The task is to find, among 13 crystals of space group R3m, one with a formation energy of -2.00 eV/atom within 0.07 eV/atom. The formation energy is calculated with WC in SIESTA, candidate by candidate. Known volume per atom of the candidates, from earlier calculations:

```json
[
  {"candidate": "AlGaAsP", "volume per atom (Å³)": 21.91},
  {"candidate": "Ge9Sn", "volume per atom (Å³)": 24.68},
  {"candidate": "Cd2Hg5Te7", "volume per atom (Å³)": 35.38},
  {"candidate": "Cd2Hg5S7", "volume per atom (Å³)": 25.74},
  {"candidate": "ZrVSiN", "volume per atom (Å³)": 13.34},
  {"candidate": "Mg2Zn3Se2S3", "volume per atom (Å³)": 22.38},
  {"candidate": "Mg2ZnGeO4", "volume per atom (Å³)": 10.49},
  {"candidate": "LiIn3Pt2", "volume per atom (Å³)": 21.07},
  {"candidate": "Al4GaAsP4", "volume per atom (Å³)": 21.20},
  {"candidate": "Zr2Nb2VN5", "volume per atom (Å³)": 10.72},
  {"candidate": "ZrTaSiN", "volume per atom (Å³)": 14.48},
  {"candidate": "Si9Ge", "volume per atom (Å³)": 20.57},
  {"candidate": "Cd2Hg5Se7", "volume per atom (Å³)": 29.52}
]
```

In earlier results for crystals of space group R3m, the formation energy is mostly higher where the volume per atom is larger. This is used to pick candidates.

LiIn3Pt2 comes first and gives -0.42 eV/atom. Since the value is too high, we pick Mg2ZnGeO4, whose volume per atom is smaller at 10.49 Å³. The result is -1.98 eV/atom. This is the crystal that was looked for, and the search ends.